Goal: find the thickness of a film with (11-20) faces that gives B3SbP2 (P3m1) a mean nearest-neighbour distance of 1.961 Å, to within 0.001 Å. Each run is a PET-OMAD-S calculation in UPET. The available settings are 5.1, 6.8, 8.5 and 10.2 Å. No other settings can be run.

A first calculation at 5.1 Å returns 1.952 Å. The first run used an end setting and gave a value that was too low. Only settings on one side remain. The next is 6.8 Å, which gives 1.962 Å. At 6.8 Å, the value is 1.962 Å, close enough to 1.961 Å. Total: two runs.